## Finding the pressure that sets the maximum zone-centre phonon frequency without LO shift of CrSi2 (P6_422)

Which pressure brings the maximum zone-centre phonon frequency without LO shift of CrSi2 (P6_422) to 481.79 cm⁻¹? We accept results within 0.80 cm⁻¹. Each run is done with VASP at the PBE level. The list of possible settings is fixed: 0, 1.5, 3 and 4.5 GPa. Runs at other settings are not possible.

We start at 0 GPa. The result is 466.34 cm⁻¹. The opening run used one end of the settings. Its value is below what we want. Only the settings on one side can help now. With 3 GPa, the result is 476.81 cm⁻¹. A linear estimate from the last two points puts the target near 4.4 GPa. We run 4.5 GPa, the closest setting. It gives 481.88 cm⁻¹. This value is close enough to the target of 481.79 cm⁻¹. The search took three runs.

Here is the full list of runs. The order is the order in which they were made.

| pressure (GPa) | max. phonon at Γ, no LO shift (cm⁻¹) |
|---|---|
| 0 | 466.34 |
| 3 | 476.81 |
| 4.5 | 481.88 |